The aim is to find which of 10 crystals of space group Pnma has a heat capacity at 300 K of 22.94 J/(K·mol of atoms), to within 0.09 J/(K·mol of atoms). The heat capacity at 300 K is calculated with PET-OMAD-S in UPET, one candidate at a time.

Values of the volume per atom for all candidates, obtained in earlier calculations, are collected in the table below.

| candidate | volume per atom (Å³) |
|---|---|
| ZrPdSi | 16.06 |
| Sr2Si | 31.92 |
| HfNiSi | 14.28 |
| TiNiSi | 12.81 |
| TiCoSi | 12.63 |
| LaSi | 24.78 |
| SrH2 | 14.25 |
| CaF2 | 12.19 |
| ZrNiSi | 14.59 |
| TiCu | 13.79 |

Previous work on crystals of space group Pnma shows that a larger volume per atom usually goes with a higher heat capacity at 300 K. Within crystals of space group Pnma, this serves as a guide when choosing which candidate to calculate. The search starts with HfNiSi, which gives 22.64 J/(K·mol of atoms). Too low, so the search moves to a larger volume per atom. ZrPdSi, at 16.06 Å³, yields 22.95 J/(K·mol of atoms). This is the crystal sought, as its value is close enough to 22.94 J/(K·mol of atoms).